Finding the biaxial strain in the (100) plane that gives Ni3PdSi2Ge2 (Pm) a chosen density

This section finds the biaxial strain in the (100) plane at which Ni3PdSi2Ge2 (Pm) has a density of 7.25 g/cm³, within 0.01 g/cm³. The runs use PET-OMat-S in UPET 0.3.1. Runs are available only at 0, +0.8, +1.6 and +2.4 %.

The first run, at 0 %, gives 7.35 g/cm³. The next run uses +0.8 % and gives 7.30 g/cm³. This choice follows from the last result, which was too high, and from the fact that stretching a crystal usually lowers its density. A straight line through the last two points crosses the target at about +1.60 %. The run at +1.6 %, the nearest setting, gives 7.25 g/cm³. This is within the tolerance. The search ends here.